A crystal with a minimum direct gap of 3.12 eV, within 0.20 eV, is sought among 11 crystals of space group P3m1. One candidate at a time is calculated with HSEsol in the unnamed code. The structures were not relaxed with the method used here but with PBEsol. The table gives the known mean atomic mass for every candidate.

| candidate | mean atomic mass (u) |
|---|---|
| Zn5HgTe3Se3 | 95.60 |
| LaScO3 | 46.37 |
| MgHgO2 | 64.22 |
| LaAgTeO | 97.59 |
| Al2GaN3 | 27.62 |
| Sc3Al2InN6 | 32.31 |
| ZnCdO2 | 52.45 |
| In2TlP3 | 87.82 |
| AlIn3N4 | 53.43 |
| AlGaInSb3 | 96.13 |
| Y3AlN4 | 43.72 |

The choice of candidates is guided by earlier results for crystals of space group P3m1. In these, the minimum direct gap is mostly smaller when the mean atomic mass is higher.

The first calculation, for ZnCdO2, gives 1.38 eV.

This result is too low, so the next candidate should have a lower mean atomic mass. It is Al2GaN3, with a mean atomic mass of 27.62 u, and gives 4.40 eV.

A straight line through the last two results puts the target at a mean atomic mass of about 38.14 u. Of the remaining candidates, Y3AlN4 comes nearest, with 43.72 u. It gives 3.10 eV.

This value is within the tolerance. The search ends with this crystal, after three runs.